Of 12 crystals that contain sulfur, the aim was to identify one with a formation energy of −0.544 eV/atom, to within 0.050 eV/atom. The formation energy was obtained with r2SCAN in the unnamed code, candidate by candidate.

For each candidate, the volume per atom from earlier calculations is collected in the table below.

<table>
<tr><th>candidate</th><th>structure</th><th>volume per atom (Å³)</th></tr>
<tr><td>KTiS2</td><td>P-3m1</td><td>20.7</td></tr>
<tr><td>GaAuSnS4</td><td>I-4</td><td>23.7</td></tr>
<tr><td>YAgS2</td><td>P-42_1m</td><td>21.9</td></tr>
<tr><td>In4CdSb4S</td><td>R3m</td><td>33.4</td></tr>
<tr><td>ZnCd2S3</td><td>C2</td><td>23.3</td></tr>
<tr><td>HgPb3S4</td><td>P-43m</td><td>33.2</td></tr>
<tr><td>Al2Cu2SeS3</td><td>C2</td><td>19.1</td></tr>
<tr><td>Y3Au3Se4S2</td><td>R3</td><td>26.3</td></tr>
<tr><td>Pb5SeS4</td><td>C2/m</td><td>27.2</td></tr>
<tr><td>Zn3CdS4</td><td>P-4m2</td><td>20.9</td></tr>
<tr><td>LaAgSO</td><td>P4/nmm</td><td>18.8</td></tr>
<tr><td>Al2W2S7O</td><td>Imm2</td><td>18.6</td></tr>
</table>

For crystals that contain sulfur, a larger volume per atom had mostly coincided with a higher formation energy in earlier results, so candidates were selected with this in mind. The search began with Y3Au3Se4S2, which gave −1.212 eV/atom. As the result lay below the target, HgPb3S4 was taken next for its larger volume per atom of 33.2 Å³, and it gave −0.360 eV/atom. The value exceeded the target, and Pb5SeS4, whose volume per atom of 27.2 Å³ was smaller, was calculated next. It gave −0.687 eV/atom. The search ended without a match. Based on the results and the rule that guided the search, the wanted crystal should have had a volume per atom between 27.2 Å³ and 33.2 Å³, but none of the untried candidates fell in that range. The closest result was that of Pb5SeS4, at −0.687 eV/atom.